The aim is to find, among 10 point defects in crystals that contain silicon, one whose substitution energy equals 1.6 eV within 0.2 eV. Candidates are calculated one at a time with MACE-MPA-0, using MACE.

Earlier calculations provide the change in volume per atom of each candidate, listed as follows.

```
candidate    crystal structure                      defect  change in volume (%)
Si2SnC3                     Cm   P-doped, cell of 24 atoms                  0.02
SiC                     P6_3mc   B-doped, cell of 48 atoms                  0.68
SiN2                      Pa-3  As-doped, cell of 24 atoms                  2.71
Si3GeSn2C4                P3m1   N-doped, cell of 40 atoms                  0.19
Si2GeSn                    R3m  Bi-doped, cell of 28 atoms                  0.54
Ge2SiN4                  I-42d   C-doped, cell of 28 atoms                  0.70
Si7Ge                       R3  As-doped, cell of 32 atoms                  0.00
Ti3Co3SiGe2                P-6  Sb-doped, cell of 27 atoms                  2.00
Cr3Si                    Pm-3n  Co-doped, cell of 32 atoms                 -0.44
CaSiSnO5                  C2/c  Ga-doped, cell of 32 atoms                  2.09
```

The choice of candidates follows a trend from earlier results for point defects in crystals that contain silicon: a larger change in volume per atom mostly comes with a higher substitution energy.

The first candidate is As-doped SiN2, with a calculated substitution energy of 3.9 eV. The value is too high. We therefore turn to C-doped Ge2SiN4, whose change in volume per atom is smaller at 0.70 %, and obtain 2.2 eV. A straight line through the last two results puts the target at a change in volume per atom of about -0.01 %. Of the remaining candidates, As-doped Si7Ge comes nearest (0.00 %), and it gives -0.1 eV. Linear estimation from the last two results points to a change in volume per atom of about 0.52 %. We take Bi-doped Si2GeSn, whose change in volume per atom of 0.54 % is the closest available, and obtain 0.7 eV. Since the result falls short of the target, the next candidate has a larger change in volume per atom. This is B-doped SiC (0.68 %), which gives 1.7 eV. With a result matching 1.6 eV, this crystal is the one sought, identified after five runs.